At which biaxial strain in the (0001) plane does the density of AlN (wurtzite) reach 3.126 g/cm³, within 0.006 g/cm³? To answer this, calculations with SevenNet-0 in SevenNet are run at several settings. A run is possible at each of 0, +1, +2 and +3 %, and these are the only settings we can use.

The first run, at 0 %, gives 3.204 g/cm³.

The result up to this point is too high. It is known that stretching a crystal usually lowers its density, so the setting has to be shifted accordingly, and with +1 % the calculation gives 3.163 g/cm³.

If the last two results are joined by a straight line, the target falls at about +1.9 %. The closest setting on offer is +2 %, which gives 3.125 g/cm³.

This meets the target of 3.126 g/cm³ within the tolerance, and so the search is finished.